For Cr3Mo (Cmmm), find the strain along [010] under uniaxial stress at which the Fermi velocity comes to 4.732 ×10⁵ m/s within 0.009 ×10⁵ m/s. Each run is a calculation with PBE in CP2K. All structures come from an earlier relaxation with PBEsol, a different method. At settings other than 0, +1, +2 and +3 %, no runs are possible.

The first run, at 0 %, gives 4.762 ×10⁵ m/s. At the outermost setting the value was already too high. The remaining settings therefore all lie on one side, and +1 % comes next, giving 4.735 ×10⁵ m/s. Here the result meets the target of 4.732 ×10⁵ m/s within the tolerance, and the search is finished.